This search looked for a volume per atom of 30.421 Å³, within 0.500 Å³, among 11 crystals that contain gallium. The volume per atom was computed candidate by candidate with r2SCAN in the unnamed plane-wave code. For all candidates, the mean atomic mass was known beforehand:

| candidate | mean atomic mass (u) |
|---|---|
| Ga6Sb3As2P (P3m1) | 80.37 |
| AlGaAsN (P222_1) | 46.41 |
| Ba3Ca3GaBiO2 (P-4m2) | 84.29 |
| Al2GaInSb4 (P3m1) | 90.69 |
| Ga2In5N7 (R3m) | 57.97 |
| AlGa2As3 (P3m1) | 65.20 |
| ScGaCu2S4 (I-42m) | 46.25 |
| AlGa2In3N6 (P3m1) | 49.58 |
| Al2Ga2GeSb2Te (C2) | 79.64 |
| Ga4InAs4N (R3m) | 70.74 |
| Ga4P3N (Pm-3m) | 48.23 |

Earlier data on crystals that contain gallium linked a higher mean atomic mass with a larger volume per atom in most cases. This relation, limited to crystals that contain gallium, directed the search.

The search began with Ga6Sb3As2P, which gave 25.337 Å³. Too low. A higher mean atomic mass was sought, and Al2GaInSb4, at 90.69 u, gave 30.680 Å³. This was the crystal sought, and the search for 30.421 Å³ ended after two runs.